**Share of K replaced by Rb and the mean nearest-neighbour distance of K2SnI6 (P2_1/c)**

We seek the share of K replaced by Rb at which K2SnI6 (P2_1/c) has a mean nearest-neighbour distance of 3.091 Å, within 0.002 Å. The answer comes from MACE-MPA-0 calculations in MACE 0.3.16. We can compute results at 0, 25, 50, 75 and 100 %, and at no other setting.

At 100 %, the first run yields 3.109 Å.
The search started from an extreme setting. That run gave a value that was too high. All remaining settings therefore lie on one side. The next choice was 75 %, which gave 3.100 Å.
A linear estimate from the last two runs points to about 50 %. We run the closest setting, 50 %, and get 3.092 Å.
This meets the target of 3.091 Å within the tolerance. The search ends after three runs.

The runs are collected below in the order in which they were done.

```
share replaced (%)  mean nearest-neighbour distance (Å)
100                                               3.109
75                                                3.100
50                                                3.092
```